The task is to find a crystal with a minimum direct gap of 2.97 eV, within 0.08 eV, among 11 crystals of four elements. Calculations run one by one with r2SCAN in the unnamed plane-wave code. For each candidate, the mean nearest-neighbour distance is already known from earlier calculations. The values are:

\begin{tabular}{lrr}
\hline
candidate & structure & mean nearest-neighbour distance (Å) \\
\hline
Cs4TiGeCl12 & R-3m & 2.631 \\
Sr6TeCN2 & P4/mmm & 2.725 \\
AlGa2SbAs2 & Imm2 & 2.503 \\
ScGaBN3 & P3m1 & 1.783 \\
YGaIn2N4 & Cm & 2.067 \\
LaScIn2O6 & P-6m2 & 2.170 \\
Sr2NbInO6 & P4/mmm & 2.148 \\
ScAl2BiO6 & R32 & 1.955 \\
AlGaInP3 & Imm2 & 2.404 \\
RbLiTa2O6 & R32 & 2.116 \\
Mg2ZnCd2Te5 & R3m & 2.761 \\
\hline
\end{tabular}

Known trend for crystals of four elements: as mean nearest-neighbour distance rises, minimum direct gap mostly falls. The choice of candidates follows this. Candidate 1 is Sr6TeCN2. The calculated minimum direct gap is 0.37 eV. The value is too low, so the search moves to a smaller mean nearest-neighbour distance. ScAl2BiO6 has 1.955 Å, and its result is 2.99 eV. This is the crystal that was looked for. The search ends here.